Candidates from a set of 11 crystals of space group I4/mmm that contain iridium are calculated in turn, with PBE in Quantum ESPRESSO 7.5, until one has a mean nearest-neighbour distance within 0.02 Å of 2.68 Å. The candidates and their known mean atomic masses are listed here.

| candidate | mean atomic mass (u) |
|---|---|
| ZnIr2B2 | 94.3 |
| Fe2Ni5Ir | 74.7 |
| LaIr2Si2 | 115.9 |
| CoIr2Si6 | 68.0 |
| IrRu4 | 119.3 |
| Co2IrSi6 | 53.2 |
| Ni2Ir3Si10 | 65.0 |
| Co2Ir | 103.4 |
| ZnIr2C2 | 94.8 |
| ZnGa2Ir2 | 117.9 |
| PdIr2 | 163.6 |

For crystals of space group I4/mmm that contain iridium, earlier results indicate that the mean nearest-neighbour distance is mostly larger where the mean atomic mass is higher. This serves as a guide.

The search starts with Fe2Ni5Ir, which gives 2.54 Å. To raise the value, a candidate with a higher mean atomic mass is taken: Co2Ir, at 103.4 u. The result is 2.52 Å. The rule of thumb fails for Co2Ir, whose result moved away from the target. The mean atomic mass is therefore only a partial guide, and the search continues. A value below the target calls for a higher mean atomic mass. The choice is IrRu4, whose mean atomic mass is 119.3 u, and its result is 2.68 Å. The target was 2.68 Å. This crystal meets it within the tolerance, so the search stops here.